# Screening films that contain manganese for a target net spin moment per atom

Aim: among 10 films that contain manganese, find one with a net spin moment per atom of 1.06 μB, within 0.02 μB. Candidates are calculated one by one with PBE in Quantum ESPRESSO 7.5.

Candidates and their mean nearest-neighbour distance from prior calculations:

| candidate | crystal structure | film | mean nearest-neighbour distance (Å) |
|---|---|---|---|
| MnZnTe2(10-10) | P-3m1 | 7.1 Å | 2.776 |
| VMnO4(100) | Cmmm | 9.5 Å | 1.850 |
| Mn3AsP2(001) | – | 9 Å, As at the surface | 2.299 |
| MnAlGe(100) | P4/nmm | 9.7 Å | 2.509 |
| MnCoB2(100) | Pmn2_1 | 6.0 Å | 1.926 |
| MnZn3(111) | Cu3Au type | 6.6 Å | 2.680 |
| KMnS2(001) | C2/c | 9.7 Å | 2.447 |
| MnPBr(100) | Pca2_1 | 8.8 Å | 2.297 |
| Mn3SbP2(001) | – | 9 Å, Sb at the surface | 2.348 |
| MnAlAu2(110) | Heusler | 6.8 Å | 2.756 |

Among films that contain manganese, those with a larger mean nearest-neighbour distance have mostly had a larger net spin moment per atom in earlier results. The choice follows this trend.

Starting with Mn3AsP2(001), the net spin moment per atom comes out as 0.95 μB.

Since the value is below the target, KMnS2(001) follows, with its larger mean nearest-neighbour distance of 2.447 Å. It gives 0.62 μB.

Against the rule of thumb, KMnS2(001) lands further from the target. The mean nearest-neighbour distance alone does not decide the result. A larger mean nearest-neighbour distance should raise the result. Candidate MnZnTe2(10-10) (2.776 Å) gives 1.20 μB.

The last two results, joined by a straight line, place the target near a mean nearest-neighbour distance of 2.697 Å. Of the remaining candidates, MnZn3(111) (2.680 Å) is closest. Result 0.92 μB.

Linear estimate from the last two results: mean nearest-neighbour distance about 2.728 Å. Closest remaining candidate MnAlAu2(110) (2.756 Å) gives 1.05 μB.

The target was 1.06 μB, and this crystal meets it. Search stopped after five runs.